I sought the biaxial strain in the (0001) plane at which the band gap of MgAl2C2 (P-3m1) reaches 1.607 eV within 0.007 eV, using PBEsol calculations in VASP. Calculations can be carried out only at the following settings: -1.2, 0, +1.2 and +2.4 %.

I began at 0 % and obtained 1.654 eV. With the result above the target and no direction yet known, I tried -1.2 % next, which gave 1.699 eV. A straight line through the last two runs reaches the target at about +1.3 %. The nearest available setting is +1.2 %, which gave 1.606 eV. With this value inside the tolerance, I stopped the search after three runs in total.